At what biaxial strain in the (11-20) plane does SiGe6Sn5 (P3m1) have a mean nearest-neighbour distance of 2.562 Å, to within 0.002 Å? I find out with calculations in GPAW 26.7.0, using PBEsol. Calculations can be done at 0, +1, +2 and +3 % and at no other settings.

I start at +3 % and obtain 2.591 Å. Because stretching a crystal usually moves its atoms apart, a value that is too high tells me which side to search. I choose +2 % and obtain 2.578 Å. The linear estimate through the last two points is +0.8 %. Taking the nearest available setting, +1 %, I obtain 2.563 Å. This meets the target of 2.562 Å within the tolerance, so no further run is needed.